The question is at which biaxial strain in the plane normal to [111] the band gap of SrTiO3 (cubic perovskite) reaches 1.72 eV, to within 0.01 eV. Calculations with the unnamed plane-wave code at the PBE level are used to answer it. Calculations are, however, available only at 0, +0.5, +1, +1.5 and +2 %, so the answer must be drawn from these settings alone.

The first run, at 0 %, gives 1.84 eV.

At the extreme setting tried first, the value came out too high. This leaves only the settings on one side of it, and of these +1 % is the next to be tried, yielding 1.76 eV.

A linear estimate from the last two points places the target near +1.50 %, so the next run is at +1.5 %, the closest setting available. It gives 1.72 eV.

The target of 1.72 eV is thereby met to within the tolerance, and the search stops here.

The table that follows sets out all of these runs in the sequence in which they were performed.

\begin{tabular}{lr}
\hline
strain (\%) & band gap (eV) \\
\hline
0 & 1.84 \\
1 & 1.76 \\
1.5 & 1.72 \\
\hline
\end{tabular}